For Ta2NbN3 (R32), the minimum optical phonon frequency depends on biaxial strain in the (10-10) plane. The aim is a value of 219.7 cm⁻¹, within 0.5 cm⁻¹. The calculations are done with LDA in VASP. The settings at which a calculation may be performed are restricted to -1.6, -0.8, 0, +0.8 and +1.6 %.

Start at 0 %. The result is 224.1 cm⁻¹. Too high so far. One point cannot show the trend. The next run is at +1.6 %, and it gives 215.2 cm⁻¹. A linear estimate puts the target near +0.79 %. The nearest setting available is +0.8 %. There the result is 219.8 cm⁻¹. The value is close enough to the target. No further runs are needed.